## ReW6 (C2/m): finding the right share of W replaced by V for a target lattice parameter a

Looking for the share of W replaced by V that puts the lattice parameter a of ReW6 (C2/m) at 18.1593 Å to within 0.0070 Å, using MACE-MPA-0 calculations in MACE 0.3.16. The available settings are limited to 0, 4.17, 8.33 and 16.67 %, and the answer must be sought among these.

At 8.33 % the first run comes out at 18.0965 Å.

That is too low, and one run doesn't show which way to go, so we tried 4.17 % next. It gives 18.1277 Å.

Right direction, not far enough yet. Next is 0 %: 18.1586 Å.

Close enough to 18.1593 Å, so we're done.